## Setting the mean nearest-neighbour distance of Zr2Hf3C5 (R-3m) through the strain along [0001] under uniaxial stress

For Zr2Hf3C5 (R-3m), we look for the strain along [0001] under uniaxial stress giving a mean nearest-neighbour distance of 2.326 Å, accepting results within 0.001 Å. The calculations use PBE in CP2K 2026.2. No intermediate settings are available, as runs are limited to -1, 0, +1 and +2 %.

A first calculation at 0 % returns 2.322 Å.
At this point the result is too low. It is known that stretching a crystal usually moves its atoms apart, so the search moves to +2 %, obtaining 2.331 Å.
The last two runs, joined by a straight line, point to about +0.9 %. Running at the nearest available setting, +1 %, gives 2.327 Å.
That is within the tolerance of the target value, and no further runs are needed.